Out of 15 crystals of 5 elements, I looked for one with a formation energy of -1.2326 eV/atom, within 0.0900 eV/atom. Each candidate was calculated in turn using PBE in the unnamed code.

Values of the volume per atom from earlier calculations are available for all the candidates and are listed in the table.

```
candidate       structure  volume per atom (Å³)
MgZnCd2SO3             Pm                 17.08
V4Co2Ni2SiGe3        Fmm2                 14.04
BaSrSnPbO6           Pmm2                 15.19
Mg4Ti2SiGeO12          R3                 10.04
Al2Ga2AsPN2            P2                 16.03
Y2Al2GaInN6            P1                 13.83
Al8Ni2CuAgPt4        Imm2                 14.14
Al4In4Sb3AsP4         R3m                 27.34
Zn3Cd8HgSe10S2         P1                 27.55
Hg4Sn2TeSeS4         Amm2                 24.81
YCd4SbS2O2         P4/mmm                 21.84
ZnBe2Cd3Se5S         P3m1                 23.72
Al4Ga4Si3GeO20         P1                 11.81
Ba2Ca2TiRuO8         Amm2                 14.25
Mg2ZnCd4HgTe8        Imm2                 34.96
```

For crystals of 5 elements, earlier results suggest that a larger volume per atom usually goes with a higher formation energy. This trend helped to decide which candidate to try next. First, Zn3Cd8HgSe10S2 was calculated, and the result is -0.6075 eV/atom. As this is too high, a crystal with a smaller volume per atom was needed, and YCd4SbS2O2, at 21.84 Å³, gives -0.7907 eV/atom. The value is above the target, so the next candidate has a smaller volume per atom. This is MgZnCd2SO3 (17.08 Å³), which gives -1.2376 eV/atom. This is within the tolerance, so this crystal is the one that was being looked for.